Search for the biaxial strain in the (111) plane at which AlN (zinc blende) reaches a target strain normal to the plane

Which biaxial strain in the (111) plane gives AlN (zinc blende) a strain normal to the plane of -0.3 %, within 0.1 %? This is determined with PW91 in VASP. No settings other than -2, -1, +1 and +2 % are available for runs.

Starting at +2 % gives -0.7 %.
So far the result is too low, and because a crystal that is stretched in a plane usually gets thinner across it, the search moves to -1 %: 0.3 %.
By a straight line through the last two runs, the target lies near +0.8 %. At +1 %, the nearest available setting, the result is -0.3 %.
This meets the target within the tolerance. The search ends after three runs.